Search over pressure for VCu3O4 (I-42m). Goal: volume per atom 11.72 Å³ ± 0.03 Å³. Each run uses PBE in VASP 6.6.1. The available settings are limited to 0, 2, 4 and 6 GPa.

At 0 GPa the result is 11.93 Å³.
The last result was too high. Given that pressure lowers the volume per atom, 4 GPa is chosen next. It yields 11.56 Å³.
The last two runs, joined by a straight line, put the target near 2.3 GPa. The run at 2 GPa, the closest setting available, gives 11.73 Å³.
The result lies within tolerance. Total: three runs.